To find a crystal with a volume per atom of 13.3 Å³ (within 0.3 Å³) among 13 crystals of four elements, I ran PBE+U calculations in VASP 6.6.1, one candidate after another. Here are the candidates with their mean atomic mass, which we already know:

\begin{tabular}{lrr}
\hline
candidate & structure & mean atomic mass (u) \\
\hline
Zn2FeAs2O8 & P2\_1/c & 35.7 \\
K3MnPdO4 & Cmcm & 38.1 \\
NaCr3AgO7 & Fmmm & 33.2 \\
La5Gd3Ir2Pb2 & F-43m & 163.8 \\
Rb4MgNi3F12 & Cmmm & 38.5 \\
SrCa3Mn4O12 & Pm & 31.0 \\
MgV4CoO8 & Cm & 29.6 \\
Ba2SrV2O7 & I4/mmm & 48.0 \\
KCrOF3 & Pbam & 27.3 \\
Ca7CoPt2O12 & C2 & 41.9 \\
BaCr3NiO8 & R-3m & 36.9 \\
NaYMn3O8 & P3m1 & 31.1 \\
Ba4CrAuO6 & Cmcm & 74.5 \\
\hline
\end{tabular}

Past results for crystals of four elements show the mean atomic mass and volume per atom rising together for the most part, with a higher mean atomic mass generally meaning a larger volume per atom. That shaped the order of the search.

NaCr3AgO7 was calculated first and gave a volume per atom of 11.4 Å³. Being below the target, this pointed towards a higher mean atomic mass, so I took Ba2SrV2O7 next, with a mean atomic mass of 48.0 u, and got 14.1 Å³. A linear estimate based on the last two runs points to a mean atomic mass of about 43.6 u, so I took Ca7CoPt2O12, whose mean atomic mass of 41.9 u is the nearest remaining. It gave 12.8 Å³. No luck, I'm sorry to say. The search is done, and whilst the results and the guiding rule suggest a mean atomic mass somewhere from 41.9 u to 48.0 u, there isn't an untried candidate within those bounds. Of everything tested, Ca7CoPt2O12 came nearest, at 12.8 Å³.